**A crystal with a specified change in volume per atom from among point defects in crystals that contain strontium**

Among 9 point defects in crystals that contain strontium, we searched for one with a change in volume per atom of 1.4 %, within 0.1 %, calculating one candidate at a time with the chgnet package at the CHGNet 0.3.0+D3(BJ) level.

From earlier calculations, the distance to the site's neighbours is available for all candidates. These values are listed below.

```
candidate   crystal structure                                                               defect  mean distance to neighbours (Å)
Sr3Ti2O7               I4/mmm                                           Sc-doped, cell of 48 atoms                            2.059
Sr2NiWO6                 I4/m                                           Zn-doped, cell of 40 atoms                            2.086
Sr2TaAlO6               Fm-3m                                                              8.33% S                            2.357
BaSrTi2O6                Pmm2                                           Hf-doped, cell of 40 atoms                            2.064
SrSnS3                   Pnma                                                             12.5% In                            2.629
Sr2NiTeO6                I4/m                                           Ca-doped, cell of 50 atoms                            2.632
Ba5SrO6                  C2/m                                            K-doped, cell of 24 atoms                            2.863
BaSrMgTeO6              F-43m                                                              16.7% N                            2.083
SrHfSb2Te2               Pmm2  S-doped, −0.75% biaxial strain in the (100) plane, cell of 24 atoms                            3.340
```

Since earlier results for point defects in crystals that contain strontium show that a larger distance to the site's neighbours mostly goes with a smaller change in volume per atom, the candidates are chosen with this in mind.

1. We began with BaSrMgTeO6 with 16.7% N, whose change in volume per atom comes out as 0.6 %.
2. With the result below the target, we turned to Sc-doped Sr3Ti2O7, whose distance to the site's neighbours of 2.059 Å is smaller, and found 1.4 %.

The search therefore ends with this crystal, which is the one that was sought.